This section determines, by calculation with SevenNet-0 in SevenNet, the pressure that gives Mg2Zn3O5 (R3m) a density of 4.439 g/cm³ to within 0.010 g/cm³. At settings other than 0, 2, 4, 6 and 8 GPa, no runs could be done.

A first run is made at 0 GPa. It gives 4.363 g/cm³. It is known that pressure raises the density. With the current value too low, the search therefore moves to 4 GPa, where the result is 4.498 g/cm³. Drawing a straight line through the two most recent results gives an estimate of about 2.3 GPa. At the nearest available setting, 2 GPa, the value is 4.432 g/cm³. The deviation from the target is now within the tolerance, and the search is concluded.

The runs described above are listed below in the order in which they were carried out.

```
pressure (GPa)  density (g/cm³)
0                         4.363
4                         4.498
2                         4.432
```